This search goes through 12 films with (10-10) faces to find an ionisation energy of 5.85 eV, within 0.08 eV. We calculate the ionisation energy with LDA in CP2K 2026.2 for one crystal at a time. A relaxation with PBE precedes these calculations and supplies the structures.

The following table collects the band gap of the candidates, as earlier calculations give it.

```
candidate             crystal structure    film  band gap (eV)
ZnO(10-10)                     wurtzite  14.2 Å           0.81
GaN(10-10)                     wurtzite  11.2 Å           1.43
BP(10-10)                      wurtzite   8.3 Å           0.73
PbS(10-10)                       P6_3mc   7.1 Å           0.72
Mg2Zn3SnSe3S3(10-10)               P31m  12.1 Å           1.41
TiSiC2(10-10)                    P6_3mc   8.4 Å           0.59
Sc2InN3(10-10)                    P-3m1   8.4 Å           0.31
Mg6Te2SeS3(10-10)                  P31m  12.8 Å           2.28
Ga6Sb3AsP2(10-10)                  P31m   6.2 Å           0.42
Al3In3Sb2AsP3(10-10)               P31m  18.9 Å           0.35
Sc2AlN3(10-10)                    P-3m1   8.1 Å           0.72
Na3Sb(10-10)                   P6_3/mmc   4.6 Å           0.41
```

To choose among the candidates, the search uses what earlier results show for films with (10-10) faces, namely that a larger band gap mostly comes with a higher ionisation energy. For TiSiC2(10-10), the first candidate, the calculated ionisation energy is 5.16 eV. This is too low, so the next candidate has a larger band gap: ZnO(10-10), with 0.81 eV. It gives 6.24 eV. Joining the last two results by a straight line, we expect the target at a band gap of about 0.73 eV. BP(10-10), at 0.73 eV, lies nearest and gives 5.41 eV. The search ends here without a match. The results so far, together with the rule that guides the search, place the wanted crystal at a band gap between 0.73 eV and 0.81 eV, but none of the untried candidates falls in that range. The closest result is that of ZnO(10-10), at 6.24 eV.